Using PBE in Quantum ESPRESSO 7.5, the ionisation energy is calculated for candidates from a set of 14 films with (010) faces, one after another, until one reaches 4.523 eV within 0.100 eV. From earlier calculations, the mean nearest-neighbour distance is known for every candidate. The values are shown below.

```
candidate       crystal structure                    film  mean nearest-neighbour distance (Å)
Cd4Se3S(010)                   Cm                  10.8 Å                               2.5944
ZnCd2Se2S(010)                 Cm                   8.4 Å                               2.4381
ZnWO4(010)                   P2/c                   5.8 Å                               1.8635
BiSb(010)                  P2_1/m                   6.7 Å                               2.8845
Ge2TeS(010)                    Cm                   8.1 Å                               2.5176
Na2MnCl4(010)                Pbam                  18.1 Å                               2.5947
LaBO3(010)                 P2_1/m                   5.1 Å                               1.5638
Ba2PdO3(010)                 Immm                   4.1 Å                               2.2016
NbVO5(010)                     Cm                   5.6 Å                               1.7332
Ta2O5(010)                      –  13 Å, O at the surface                               1.9295
AlIn3P4(010)                   Cm                  10.3 Å                               2.4627
Ga3AlN4(010)                   Cm                   8.0 Å                               1.8902
Cd4Te3Se(010)                  Cm                   4.6 Å                               2.7021
MgZnO2(010)                  C2/m                   4.6 Å                               2.0381
```

The choice is guided by earlier results for films with (010) faces, in which a larger mean nearest-neighbour distance was mostly accompanied by a lower ionisation energy. The first candidate is Ba2PdO3(010), whose ionisation energy comes out as 3.014 eV. Because the last result is too low, the search moves to a crystal with a smaller mean nearest-neighbour distance, namely LaBO3(010) (1.5638 Å). The result is 6.514 eV. The last two results, joined by a straight line, indicate a mean nearest-neighbour distance of about 1.9266 Å. The next candidate is therefore Ta2O5(010), whose mean nearest-neighbour distance of 1.9295 Å is closest, and the calculation gives 5.602 eV. This is too high, so the next candidate should have a larger mean nearest-neighbour distance: MgZnO2(010), with 2.0381 Å. It gives 4.499 eV. Since this result is within the tolerance of the target value, the search among the candidates is complete.